## Locating a wanted band gap among crystals that contain magnesium

Which of 12 crystals that contain magnesium reaches a band gap of 1.9 eV, within 0.1 eV? To answer this, the band gap is calculated with PBEsol in Quantum ESPRESSO 7.5, one candidate after another.

The table below gives the formation energy of the candidates, taken from earlier calculations.

| candidate | formation energy (eV/atom) |
|---|---|
| Sr2MgWO6 (Fm-3m) | −2.8384 |
| MgSe (zinc blende) | −1.2102 |
| MgIn2O4 (spinel) | −1.9660 |
| Mg2Ge3O8 (C2/m) | −2.1071 |
| Li2MgPb (P6_3/mmc) | −0.2489 |
| Mg2HgS3 (P3m1) | −0.9995 |
| Mg4As2S (P3m1) | −0.5405 |
| Li6MgCl8 (Fm-3m) | −1.8992 |
| Mg3BN3 (P4/mmm) | −0.8990 |
| MgHgTeSe (P3m1) | −0.5231 |
| Mg4CdO5 (Cm) | −2.3094 |
| MgHg4Te3Se2 (I-4m2) | −0.3373 |

Earlier results for crystals that contain magnesium show that those with a higher formation energy mostly have a smaller band gap, and this trend guides the choice of candidates.

The first crystal calculated is Sr2MgWO6, which gives 2.9 eV.

The result is too high, so a candidate with a higher formation energy is needed, and Mg4CdO5, at −2.3094 eV/atom, gives 1.9 eV.

The search therefore ends with this crystal, which matches the target of 1.9 eV after two runs.